The task is to find, among 10 crystals of three elements, a crystal whose density lies within 0.20 g/cm³ of 3.80 g/cm³. Candidates are calculated one after the other with PBE+D3(BJ) in CP2K.

For every candidate, the mean atomic mass is known in advance. The values are as follows.

| candidate | structure | mean atomic mass (u) |
|---|---|---|
| KNaO | half-Heusler | 26.03 |
| BaAg2S2 | P-3m1 | 83.44 |
| BiClO | P4/nmm | 86.81 |
| AlBSb2 | P-6m2 | 70.33 |
| KLi3I4 | Pm-3m | 70.94 |
| K5CuSb2 | R-3m | 62.82 |
| Sr2NF | R-3m | 52.06 |
| GaInSb2 | R3m | 107.02 |
| CuAuSn2 | Pnnm | 124.48 |
| CdHgS2 | R3m | 94.28 |

Among crystals of three elements, a higher mean atomic mass has mostly gone with a higher density in earlier results, and the search uses this as a guide.

Starting with CdHgS2, the calculation gives 6.09 g/cm³.

This is above the target, and K5CuSb2 is chosen next for its lower mean atomic mass of 62.82 u. It yields 2.99 g/cm³.

According to a straight line through the last two results, a mean atomic mass of about 71.04 u should meet the target. The closest of the remaining crystals is KLi3I4, with 70.94 u, which gives 3.78 g/cm³.

This matches the target of 3.80 g/cm³, so the search stops with this crystal.